Question: which of the 15 sheets that contain bismuth reaches an ionisation energy of 6.5 eV, within 0.1 eV? It is answered by calculating one candidate at a time with HSE06@PBE in GPAW. The crystal structures were relaxed beforehand with another method, PBEsol. Earlier calculations give the following values of band gap for the candidates.

| candidate | band gap (eV) |
|---|---|
| Bi6Sb2Se11S | 1.233 |
| BiSb3Te4S2 | 1.145 |
| Bi4Sb2S9 | 1.251 |
| Bi6Te6SeS2 | 1.475 |
| SrBiS2F | 1.155 |
| SrBiO2F | 2.122 |
| BiSbI6 | 2.940 |
| SrBiTe2F | 0.928 |
| Bi5SbSe9 | 1.202 |
| BiSb3TeSe5 | 1.016 |
| BiSbTeS2 | 1.726 |
| SrBiSe2F | 0.982 |
| Bi2Sb2TeSe5 | 1.093 |
| BiPS3 | 1.448 |
| BiI3 | 3.298 |

Guide for the choice: in earlier results for sheets that contain bismuth, the ionisation energy is mostly higher where the band gap is larger. Candidate one, Bi5SbSe9, has an ionisation energy of 6.0 eV. The result lies below the target, so BiSbTeS2, whose band gap is larger at 1.726 eV, is tried. It gives 6.3 eV. Drawing a straight line through the last two results gives a band gap of about 2.075 eV for the target. Next, then, is SrBiO2F (2.122 eV), with 5.3 eV. Contrary to expectation, the value for SrBiO2F lies further from the target. Clearly more than band gap matters, so the search goes on. Since the value is too low, the search moves to a larger band gap. The choice is BiI3 (3.298 eV), which gives 6.9 eV. The straight line through the last two points meets the target at a band gap near 3.004 eV. The candidate closest to this is BiSbI6 (2.940 eV): 6.5 eV. Since this result meets the target within the tolerance, this crystal is the answer.